At which thickness of a film with (001) faces does the mean nearest-neighbour distance of Ta2ZnO6 (P4_2/mnm) reach 1.868 Å, within 0.004 Å? We answer this with AM05 calculations in SIESTA. The available settings are 4.6, 9.2, 13.7 and 18.3 Å. Runs at any other setting are not possible.

The first run, at 13.7 Å, gives 1.916 Å.

This lies above the target. A second run at 9.2 Å shows the direction. It gives 1.870 Å. The result lies within the tolerance of the target value. We stop.